# Searching antimony-doped crystals for a desired change in volume per atom

Using PET-OMAD-S in UPET, we went through 13 antimony-doped crystals one candidate at a time, looking for one with a change in volume per atom of 0.5 %, within 0.1 %. We start from the distance to the site's neighbours values of the candidates, which earlier calculations have already provided.

```
candidate	crystal structure	defect	mean distance to neighbours (Å)
HgZnTe2	I-42d	Sb-doped, cell of 32 atoms	2.64
Si4GeSn2C5	Cm	Sb-doped, cell of 36 atoms	2.13
GeSn4Te4Se	Cm	Sb-doped, cell of 30 atoms	3.09
MoSiAs	P4/nmm	Sb-doped, cell of 24 atoms	2.66
HfSnS4	P2_1	Sb-doped, cell of 24 atoms	2.54
Au6GeSn	Pmm2	Sb-doped, cell of 32 atoms	2.96
SiSn	Pmma	Sb-doped, cell of 32 atoms	2.72
PtSn2	fluorite	Sb-doped, cell of 24 atoms	2.82
Nb3Sn	Pm-3n	Sb-doped, cell of 32 atoms	2.93
TiTaCN	P4/mmm	Sb-doped, cell of 32 atoms	2.20
Co3NiSi8	Pm-3m	Sb-doped, cell of 24 atoms	2.41
Ti4Si5Ge3	C2	Sb-doped, cell of 36 atoms	2.77
Ge11Sn5	Pmm2	Sb-doped, cell of 32 atoms	2.69
```

Earlier work on antimony-doped crystals shows that their distance to the site's neighbours and change in volume per atom mostly move in opposite directions: a larger distance to the site's neighbours tends to mean a smaller change in volume per atom. This informs our choice.

Calculating Sb-doped Si4GeSn2C5 first, we find a change in volume per atom of 2.5 %. Being above the target, this calls for a candidate with a larger distance to the site's neighbours. Sb-doped Co3NiSi8, at 2.41 Å, gives 3.4 %. Sb-doped Co3NiSi8 does not follow the rule of thumb: its result lies further from the target, so the distance to the site's neighbours is not the whole story. The search continues. To bring the result down, we pick a crystal with a larger distance to the site's neighbours, namely Sb-doped Ge11Sn5 (2.69 Å), and obtain 0.5 %. This is close enough to 0.5 % to satisfy the tolerance, and we take this crystal as the result.